Locating the pressure that yields a desired mean nearest-neighbour distance for MnHgPb2O4 (P4/mmm)

At which pressure does the mean nearest-neighbour distance of MnHgPb2O4 (P4/mmm) reach 2.153 Å, within 0.005 Å? We answer this with PBE calculations in VASP 6.6.1. Runs can be carried out only at 0, 2.5, 5 and 7.5 GPa, with no intermediate settings.

We start at 0 GPa and obtain 2.256 Å. 5 GPa is chosen next because the value is too high and pressure usually brings the atoms closer together. This run gives 2.172 Å. The change was in the right direction but too small. Moving further, to 7.5 GPa, yields 2.151 Å. The search is complete after three runs, since this value matches the target within the tolerance.